The question is at which biaxial strain in the (001) plane the mean nearest-neighbour distance of In5As4P (Cm) reaches 2.580 Å, to within 0.003 Å. Calculations with VASP 6.6.1 at the r2SCAN level are used to answer it. Calculations are, however, available only at -4.5, -3, -1.5 and 0 %, so the answer must be drawn from these settings alone.

We begin at 0 %, which gives 2.612 Å. It is known that stretching a crystal usually moves its atoms apart. As the result obtained so far is too high, the search moves accordingly to -1.5 %, where the value is 2.595 Å. A straight line through the last two runs reaches the target at about -2.8 %. The nearest available setting is -3 %, which gives 2.578 Å. This falls within the tolerance, and the search concludes after three runs.

The runs described above are listed in the table below, in the order in which they were carried out.

| strain (%) | mean nearest-neighbour distance (Å) |
|---|---|
| 0 | 2.612 |
| -1.5 | 2.595 |
| -3 | 2.578 |